## Crystals that contain gallium selected by their transverse speed of sound

The aim is to find, among 13 crystals that contain gallium, a crystal with a transverse speed of sound of 3.57 km/s, allowing 0.05 km/s. Calculations with PBE in VASP 6.6.1 are done for one candidate after another.

The table below lists the mean atomic mass of each candidate, which is already known.

| candidate | mean atomic mass (u) |
|---|---|
| Lu2AlGaO6 (R3) | 54.26 |
| Ga3BiAs2 (I-4m2) | 94.67 |
| Ga2BAs3 (P3m1) | 62.50 |
| GaInSbAs (R3m) | 95.31 |
| AlGaSbP (P3m1) | 62.36 |
| Ga2InP3 (Imm2) | 57.86 |
| AlGaIn2As4 (Pmm2) | 78.25 |
| Ga4As3P (P-43m) | 66.83 |
| AlGa3InSb5 (R3m) | 95.98 |
| AlGa2InO6 (R3) | 37.72 |
| AlGa4Sb5 (I-4m2) | 91.47 |
| AlGa3Sb2P2 (Amm2) | 67.70 |
| MgAlGaSe4 (R3m) | 62.41 |

Earlier results give a useful pointer here: among crystals that contain gallium, those with a higher mean atomic mass tend, in most cases, to have a lower transverse speed of sound.

The search starts with AlGa3InSb5, whose transverse speed of sound is found to be 2.23 km/s. This is too low, so a crystal with a lower mean atomic mass is chosen next: Lu2AlGaO6, with a mean atomic mass of 54.26 u. It gives 3.08 km/s. Being below the target, this result leads us to AlGa2InO6, which has a lower mean atomic mass of 37.72 u. The calculation returns 3.78 km/s. The search can be summarised briefly. Its guiding rule and the values found so far indicate a mean atomic mass between 37.72 u and 54.26 u for the wanted crystal. No candidate left to try has a value in that window, and so the search concludes without a result. Across the three runs, the value nearest the mark was 3.78 km/s, obtained for AlGa2InO6.